# Finding a target volume per atom among crystals of space group P-3m1

The task is to find, among 15 crystals of space group P-3m1, a crystal with a volume per atom of 10.60 Å³, within 0.80 Å³. Candidates are calculated one after another with PBE in VASP 6.6.1.

The following table gives the known mean atomic mass of every candidate.

```
candidate  mean atomic mass (u)
Si5N3                     22.81
Si2Bi2S                  101.24
Y2I3                     111.70
V3Si2                     41.80
AlRu4                     86.25
In3Sb2                   117.60
Mg2SiN2                   20.94
Ta2SiO2                   84.40
Ca2CdN2                   44.12
Be2Co                     25.65
SrPb2N2                  106.01
Al                        26.98
Li3Si2N                   15.17
RbW2                     151.05
YZr2O2                    60.67
```

In earlier results for crystals of space group P-3m1, the mean atomic mass and the volume per atom mostly rise together: a higher mean atomic mass goes with a larger volume per atom. This is used to select the next candidate.

Starting with RbW2, the volume per atom is found to be 25.22 Å³.

This is too high, so a crystal with a lower mean atomic mass is chosen next: YZr2O2, with a mean atomic mass of 60.67 u. It gives 15.26 Å³.

The last two results indicate, by a linear estimate, a mean atomic mass of roughly 18.38 u. Among those left, Mg2SiN2 with 20.94 u is nearest, and its result is 10.82 Å³.

Since this is within the tolerance, this crystal is the one that was looked for.